Which of 11 crystals with the rock-salt structure that contain carbon has a shear modulus of 252 GPa, to within 4 GPa? To find out, the shear modulus is calculated for one candidate at a time with PET-MAD-S 1.6 in UPET.

The volume per atom of every candidate is known from earlier calculations and is listed here.

| candidate | volume per atom (Å³) |
|---|---|
| SiC | 8.2 |
| ScC | 12.8 |
| WC | 10.3 |
| TiC | 10.3 |
| ZrC | 13.2 |
| VC | 8.9 |
| TaC | 11.1 |
| SnC | 13.4 |
| InC | 13.7 |
| HfC | 12.5 |
| GeC | 10.2 |

Looking at earlier results for crystals with the rock-salt structure that contain carbon, a larger volume per atom generally comes with a lower shear modulus. This trend, limited to crystals with the rock-salt structure that contain carbon, shapes the search.

The first candidate is InC, with a shear modulus of 61 GPa. The result falls short, pointing to a crystal with a smaller volume per atom. We take SiC, at 8.2 Å³, and obtain 252 GPa. With that result, the search has found its crystal, after two runs.